Calculations at the MS2 level in GPAW 26.7.0 are used here to find at which pressure the lattice parameter a of KI (rock salt) equals 6.6421 Å, within 0.0200 Å. Runs are possible only at the following settings: 0, 1, 2, 3 and 4 GPa.

At 0 GPa, the first result is 7.0851 Å.
At present the value is too high. Physics tells us that pressure usually shortens the lattice parameters, so 1 GPa comes next. Its result is 6.9267 Å.
Next, 3 GPa is chosen as the setting nearest to 2.8 GPa, where a straight line through the last two runs meets the target. It gives 6.7127 Å.
The linear estimate through the last two points is about 3.7 GPa. At 4 GPa, the nearest setting available, the result is 6.6324 Å.
That is close enough to 6.6421 Å, and the search stops after four runs.